# Steering the volume per atom of Rh3Si2 (P-3m1) with the biaxial strain in the (10-10) plane

This search looks for the biaxial strain in the (10-10) plane that gives Rh3Si2 (P-3m1) a volume per atom of 14.144 Å³, within 0.040 Å³. Each run is a calculation with PBEsol in VASP. The calculations could be run only at -3, -1.5, 0, +1.5 and +3 %.

A first run at 0 % returns 13.670 Å³. A known effect guides the next step: stretching a crystal usually gives it more volume. The value so far is too low. So the search moves to +3 %. That run gives 14.127 Å³. That is within the tolerance, so the search ends here.